Search over 12 crystals that contain nitrogen. Target effective hole mass: 1.294 mₑ within 0.040 mₑ. Each candidate is a separate PBE calculation in the unnamed plane-wave code.

The band gap of each candidate is known from earlier calculations. The table below lists them.

```
candidate   structure  band gap (eV)
ScAl3In2N6       P3m1          0.806
SiPb2N2Cl2       C2/m          2.540
Sc3GaB2N6          Cm          2.367
TiSnP2N6         Imm2          0.811
YGaN2           P-4m2          0.396
Sc2Al3BN6        P3m1          2.487
YSc2N3           Cmcm          0.548
YScGaN3          Imm2          0.990
In3B2N5           R3m          0.408
Sc4Al3InN8       C2/m          1.067
YSc2Al3N6          Cm          1.035
YScAlN3          C2/c          0.605
```

For crystals that contain nitrogen, earlier results link band gap and effective hole mass. A larger band gap mostly means a larger effective hole mass. The next candidate is chosen on that basis.

Starting candidate: Sc4Al3InN8, with 0.464 mₑ. The result is below the target. Sc2Al3BN6 has a larger band gap (2.487 eV) and is tried next. It gives 1.654 mₑ. The result is above the target. Sc3GaB2N6 has a smaller band gap (2.367 eV) and is tried next. It gives 1.291 mₑ. This is the crystal that was looked for. The search ends here.